Calculations with PBEsol in VASP were used to determine the strain along [110] under uniaxial stress at which the volume per atom of Al3Mo (I4/mmm) reaches 15.013 Å³, within 0.010 Å³. No settings other than -0.8, 0, +0.8 and +1.6 % were considered in the calculations.

At +0.8 %, the first run yields 14.941 Å³. The next run used +1.6 %, which gave 15.019 Å³. This setting was chosen on the side indicated by physics, since stretching a crystal usually gives it more volume and the preceding value was too low. The target 15.013 Å³ is thereby reached within the tolerance, and no further runs were made. By interpolation between the runs, a value of exactly 15.013 Å³ corresponds to about +1.538 %.